**HfSeS (P3m1): tuning the electron affinity through the number of layers**

For HfSeS (P3m1), the electron affinity depends on the number of layers. The aim is an electron affinity of 4.97 eV, within 0.01 eV. We calculate it with PBE+D3(BJ) in VASP. Runs are possible at 1, 2, 3 and 5 layers, and at no other setting.

The first setting is 3 layers. It gives 5.07 eV. The value is too high, but one run gives no direction. A further run at 2 layers is needed. It yields 5.04 eV. The direction was correct, yet the target was not reached. We continue to 1 layer. The result is 4.97 eV. The target of 4.97 eV is thus met. The search required three runs.